Problem: at which biaxial strain in the (0001) plane does the volume per atom of Nb3AlC2 (P6_3/mmc) reach 13.45 Å³, to within 0.02 Å³? This is answered by calculations with CHGNet 0.3.0 in the chgnet package. The runs are restricted to -2, -1, 0, +1 and +2 %, and no other settings are available.

Starting at 0 %, the calculation gives 13.68 Å³.

The current result is too high. Given that stretching a crystal usually gives it more volume, -2 % is the sensible next choice, and it yields 13.45 Å³. That is close enough to the target, so we stop here.